### Finding the strain along [0001] under uniaxial stress at which Ti2Al3PtRu4 (R3m) has the desired density

This search concerns Ti2Al3PtRu4 (R3m): which strain along [0001] under uniaxial stress brings its density to 9.20 g/cm³, within 0.01 g/cm³? Each run is a calculation with PBE in Quantum ESPRESSO. Runs can be carried out at the following settings only: -3, -1.5, 0, +1.5 and +3 %.

Starting at 0 %, the result is 9.13 g/cm³. As stretching a crystal usually lowers its density, and the present result is too low, the setting -3 % lies on the appropriate side. Its run gives 9.26 g/cm³. Drawing a straight line through the last two results places the target at about -1.6 %. The run is made at -1.5 %, the nearest setting, and gives 9.20 g/cm³. This value meets the tolerance, and no further runs are needed.